Task: among 10 crystals that contain tungsten, find one with a Young's modulus of 552.89 GPa (tolerance 20.00 GPa). Method: MACE-MPA-0, in MACE, one candidate per run.

The volume per atom of each candidate is known from earlier calculations:

\begin{tabular}{lr}
\hline
candidate & volume per atom (Å³) \\
\hline
Nb3W (P4/mmm) & 17.71 \\
WMo2N3 (Cmc2\_1) & 9.93 \\
FeCo2WP2 (Pmc2\_1) & 11.34 \\
HfTi2WO8 (P2) & 12.89 \\
HfWN2 (P-3m1) & 11.05 \\
WSiGe (Cmmm) & 14.42 \\
WMoB2 (I4\_1md) & 10.47 \\
Nb3W5 (Im-3m) & 16.77 \\
Zr3CoRuWSi3 (Pm) & 15.90 \\
NbAl10W (P312) & 15.42 \\
\hline
\end{tabular}

Earlier results for crystals that contain tungsten show that those with a larger volume per atom mostly have a lower Young's modulus. This guides the choice among the candidates. Run 1, NbAl10W: 200.85 GPa. Since the last result is too low, the next candidate has a smaller volume per atom: WMo2N3, at 9.93 Å³, giving 561.62 GPa. The result matches the target 552.89 GPa, so this is the crystal looked for. The search stops after two runs.